At which pressure does the change in volume per atom of ScNbAs2 (P-6m2) come to −1.9 %, within 0.3 %? This is answered with calculations in SevenNet, using SevenNet-0+D3(BJ). We can run calculations at the following settings only: 2.5, 5, 7.5 and 10 GPa.

The first setting tried is 5 GPa. The calculation gives −4.3 %. This is too low. With one run, the right direction is unknown. The second run uses 7.5 GPa. Its result is −6.5 %. A straight line through the two latest runs suggests about 2.3 GPa. The run is made at 2.5 GPa, the closest available setting. It gives −2.1 %. The result falls inside the tolerance. The search is complete.